Volume per atom of Mo2Se3S (P-3m1) as a function of biaxial strain in the (0001) plane

For Mo2Se3S (P-3m1), we searched for the biaxial strain in the (0001) plane at which the volume per atom equals 20.01 Å³ to within 0.05 Å³, using r2SCAN+D3(BJ) as implemented in VASP 6.6.1. Runs could be performed only at -1.5, -0.75, 0, +0.75 and +1.5 %.

We started at +1.5 %, which gives 20.24 Å³. Our value is too high. We know that stretching a crystal usually gives it more volume, so the next setting to try is +0.75 %, and it yields 20.00 Å³. The result falls within the tolerance, which completes the search after two runs. An interpolation between the runs places the exact target of 20.01 Å³ at about +0.781 %.